**Finding a target mean nearest-neighbour distance among crystals of two elements**

The goal is to find, among 14 crystals of two elements, one with a mean nearest-neighbour distance of 2.2934 Å ± 0.0400 Å. Each candidate is calculated with r2SCAN in VASP.

The mean atomic mass is available for each candidate beforehand:

| candidate | mean atomic mass (u) |
|---|---|
| Si5Sn (Imm2) | 43.19 |
| Al2Cu (P4/mmm) | 39.17 |
| Al2Ga (CdI2 type) | 41.23 |
| RbAu (CsCl type) | 141.22 |
| Ta5Si3 (I4/mcm) | 123.63 |
| CuRh (WC type) | 83.23 |
| TiO2 (P4_12_12) | 26.62 |
| MnCd (CsCl type) | 83.67 |
| Ni2Si (P6_3/mmc) | 48.49 |
| ReW3 (Pm-3n) | 184.43 |
| Al3Ru (P4_2/mnm) | 45.50 |
| PtGe (P-3m1) | 133.86 |
| SiO2 (I4_1/amd) | 20.03 |
| PtSi (P2_13) | 111.58 |

Earlier results for crystals of two elements show that those with a higher mean atomic mass mostly have a larger mean nearest-neighbour distance. This guides the choice of the next candidate.

For RbAu, the first candidate, the calculated mean nearest-neighbour distance is 3.5499 Å.

Too high. The next candidate, TiO2, has a lower mean atomic mass of 26.62 u and gives 1.8097 Å.

A linear estimate from the last two results points to a mean atomic mass near 58.47 u. The closest remaining candidate is Ni2Si, at 48.49 u, with a result of 2.3108 Å.

This crystal meets the target of 2.2934 Å within tolerance, so the search stops.